For AlN (zinc blende), the biaxial strain in the plane normal to [001] is sought that gives a pressure of 5.12 GPa to within 0.40 GPa. Each setting is evaluated with PBE in the unnamed code. Calculations are available only at -2.5, -2, -1.5, -1, -0.5, +0.5, +1, +1.5, +2, +2.5 and +3 %, so the question can be answered only for these settings.

A first calculation is made at -1.5 % and gives 2.92 GPa. It is known that stretching a crystal lowers the pressure in it. With the current value too low, the search therefore continues at -2 %, where the result is 3.98 GPa. A linear estimate based on the last two results gives about -2.54 %. At -2.5 %, the nearest available setting, the value is 5.09 GPa. The result is close enough to the target value of 5.12 GPa, so the search ends after three runs.

The runs described above are listed below in the order in which they were carried out.

```
strain (%)  pressure (GPa)
-1.5                  2.92
-2                    3.98
-2.5                  5.09
```